Which of the crystals of three elements has the wanted formation energy

12 crystals of three elements. Looking for a formation energy of −0.65 eV/atom (within 0.10 eV/atom). One calculation per candidate, SevenNet-0 in SevenNet. Known from earlier runs: the mean nearest-neighbour distance of each candidate. See the table.

```
candidate         mean nearest-neighbour distance (Å)
LaGdY10 (Cm)                                   3.5780
AlIn4N5 (I4/mmm)                               2.2291
HfVSi4 (Amm2)                                  2.5432
AgAuPt2 (Pmm2)                                 2.8172
TiCoGe (P31m)                                  2.4640
TaBO4 (I4_1/amd)                               1.5766
Nb2VW3 (Cmmm)                                  2.6752
TiGeO4 (I4_1md)                                1.9175
VMo7N8 (P3m1)                                  2.1094
TiNbO4 (P-4m2)                                 1.9839
CsPbF3 (I4/mcm)                                2.6014
TiSnO4 (P312)                                  1.8474
```

We pick using a trend seen before in crystals of three elements. Those with a larger mean nearest-neighbour distance mostly have a higher formation energy. The trend is not assumed beyond crystals of three elements.

1. HfVSi4 first. Result: −0.44 eV/atom.
2. Over target, so smaller mean nearest-neighbour distance next. Candidate TiCoGe, mean nearest-neighbour distance 2.4640 Å. Result: −0.65 eV/atom.

The crystal we looked for is found. The search ends.